Problem: 14 crystals that contain lithium are candidates for a volume per atom of 19.61 Å³, within 0.60 Å³. We calculate them one by one with PBE in the unnamed code.

The candidates, with their known mean atomic mass:

| candidate | mean atomic mass (u) |
|---|---|
| NaLiB2 (P-6m2) | 13 |
| Li3TlF2 (R-3m) | 44 |
| LiBC3 (cubic perovskite) | 11 |
| Li2Hf2O (P6/mmm) | 77 |
| LiSi3N2 (P-6m2) | 20 |
| LiH5 (Cmmm) | 2 |
| LiH3 (P6_3/mmc) | 2 |
| LiF (P4/mmm) | 13 |
| LiGa2 (cubic Laves) | 49 |
| LiC3 (P6_3/m) | 11 |
| LiNi3Pd (Pm-3m) | 58 |
| Li3Pt3Sb2 (R-3m) | 106 |
| Li7Sb (Fm-3m) | 21 |
| LiCl (Immm) | 21 |

Use the trend found earlier for crystals that contain lithium: a higher mean atomic mass mostly means a larger volume per atom.

We start with LiBC3: 8.04 Å³.

This is too low, so a crystal with a higher mean atomic mass comes next: LiNi3Pd, with a mean atomic mass of 58 u. It gives 19.38 Å³.

This is the crystal sought, found after two runs.